### Mean nearest-neighbour distance of Al5GaAs2P4 (Cm) as a function of biaxial strain in the (001) plane: locating a target value

The aim is to find the biaxial strain in the (001) plane at which the mean nearest-neighbour distance of Al5GaAs2P4 (Cm) reaches 2.343 Å, to within 0.001 Å. This is answered with PET-OMAD-S+D3(BJ) calculations in UPET. Only the settings -2, -1, 0, +1 and +2 % are available for these runs.

Starting at 0 % yields 2.359 Å. The value so far is too high. Since stretching a crystal usually moves its atoms apart, the next setting lies on the side this indicates, and −1 % gives 2.351 Å. A straight line through the last two runs reaches the target at about −2.0 %. The nearest available setting is −2 %, which gives 2.342 Å. This is within tolerance of the target, so the search ends here.